The aim was to find which of 8 point defects in crystals that contain magnesium had a maximum gap near the Fermi level of 2.5 eV, within 0.1 eV. The maximum gap near the Fermi level was calculated for one candidate at a time with r2SCAN in the unnamed code.

For each candidate, the distance to the site's neighbours from earlier calculations is given here.

```
candidate   crystal structure                                                                 defect  mean distance to neighbours (Å)
MgZr2PbS6                Pmm2                                             Ta-doped, cell of 30 atoms                           2.4189
Mg2SiSnO6                  R3                                             Sb-doped, cell of 40 atoms                           2.1030
MgZnO2                 Pmc2_1                                                                 25% Ga                           1.9051
Mg2ZnCd2S5               Imm2                                             Cl-doped, cell of 30 atoms                           2.6828
Mg2AsI                   P3m1  Au-doped, −0.75% biaxial strain in the (0001) plane, cell of 36 atoms                           2.5371
Mg2GeO4                spinel                                             Si-doped, cell of 56 atoms                           1.6698
MgSnO3                    R-3                                                               12.5% Al                           1.9434
Mg4TeS3                    Pm                                             Br-doped, cell of 32 atoms                           2.7834
```

Candidates were chosen using a trend seen in earlier results for point defects in crystals that contain magnesium, where a larger distance to the site's neighbours mostly came with a smaller maximum gap near the Fermi level. The search began with Br-doped Mg4TeS3, whose maximum gap near the Fermi level came out as 1.5 eV. To raise the value, a smaller distance to the site's neighbours was needed. Ta-doped MgZr2PbS6, with a distance to the site's neighbours of 2.4189 Å, came next and gave 1.6 eV. Being too low, this pointed to a crystal with a smaller distance to the site's neighbours. The choice was MgSnO3 with 12.5% Al, with 1.9434 Å, and it gave 3.5 eV. A straight line through the last two results put the target at a distance to the site's neighbours of about 2.1937 Å. Of the crystals left, Sb-doped Mg2SiSnO6 came nearest (2.1030 Å), and it gave 2.9 eV. No crystal was found. Over four runs, the computed values, together with the search rule, narrowed the expected distance to the site's neighbours to the range from 2.1030 Å to 2.4189 Å. No untried candidate lay in this range. The closest computed value was 2.9 eV, for Sb-doped Mg2SiSnO6.